We look for the strain along [0001] under uniaxial stress that gives In2O3 (R-3c) a minimum direct gap of 1.17 eV, within 0.01 eV, using PBE calculations in CP2K. Before these calculations, the crystal structures were relaxed with PBEsol. The available runs cover -3, -1.5, 0, +1.5 and +3 % and nothing in between.

We start at -1.5 % and obtain 1.26 eV. The value is above the target. One point gives no direction, so we try -3 % next and get 1.29 eV.

Drawing a straight line through the last two points puts the target near +3.0 %. The closest setting we can use is +3 %, and it yields 1.11 eV. The last two results, joined by a straight line, suggest about +1.0 %. At +1.5 %, the nearest setting on offer, the value is 1.17 eV. This result falls inside the tolerance, and the search stops here.